## Finding the share of Ta replaced by W at which Ta (bcc) reaches the wanted bulk modulus

You want to know what share of Ta replaced by W brings the bulk modulus of Ta (bcc) to 279.8 GPa, give or take 5.0 GPa. I find out with PBE in VASP 6.6.1. I can run the calculations at 0, 25, 50, 75 and 100 % and at no other settings.

My first run is at 50 %. It gives 247.0 GPa. That is too low, and one run does not tell me which way to go, so I make a second run at 25 %. It gives 221.9 GPa.

The linear estimate from the last two runs puts the target at about 83 %. At 75 %, the closest setting I can use, the value is 278.5 GPa. That result is close enough to 279.8 GPa, and the search ends after three runs.